# On the biaxial strain in the (0001) plane at which NaInO2 (R-3m) attains a set band gap

Target: a band gap of 1.822 eV for NaInO2 (R-3m), within 0.008 eV, reached by adjusting the biaxial strain in the (0001) plane. Each run is a revPBE+D3 calculation in SIESTA. Runs are restricted to the settings 0, +0.8, +1.6 and +2.4 %.

A first run at +0.8 % gives 1.942 eV. The value is too high, and the direction to go is not yet clear. A second run at 0 % gives 1.984 eV.

A straight line through the two latest results meets the target at about +3.09 %. The setting +2.4 % is taken as nearest and gives 1.821 eV. The target is reached within the tolerance, and the search is stopped.